# Screening crystals that contain indium for a target formation energy

I looked for a formation energy of -0.21 eV/atom, within 0.02 eV/atom, among 8 crystals that contain indium. Each candidate was calculated in turn, using BLYP+D3 in SIESTA 5.4.2.

Here is the volume per atom of each candidate from earlier calculations.

| candidate | structure | volume per atom (Å³) |
|---|---|---|
| Al2InSb3 | P3m1 | 32.70 |
| AlInCu2S4 | I-4 | 20.34 |
| AlInCu2Te4 | I-4 | 29.38 |
| AlInCu2Se4 | I-4 | 23.49 |
| GaInN2 | P3m1 | 14.19 |
| Al2InBi3 | P3m1 | 36.00 |
| GaInSb2 | P3m1 | 33.94 |
| GaInAs2 | P3m1 | 27.11 |

Earlier results help here. For crystals that contain indium, those with a larger volume per atom mostly show a higher formation energy. So the volume per atom guides the search.

The first candidate was Al2InBi3. Its formation energy came out at -0.15 eV/atom.

The result was above the target. So I went to a smaller volume per atom and chose Al2InSb3 (32.70 Å³). That gave -0.35 eV/atom.

Drawing a straight line through the last two points gives a volume per atom of roughly 35.01 Å³. GaInSb2, at 33.94 Å³, is the nearest one left. It gave -0.22 eV/atom.

That matches -0.21 eV/atom within the tolerance. This is the one. It took three runs.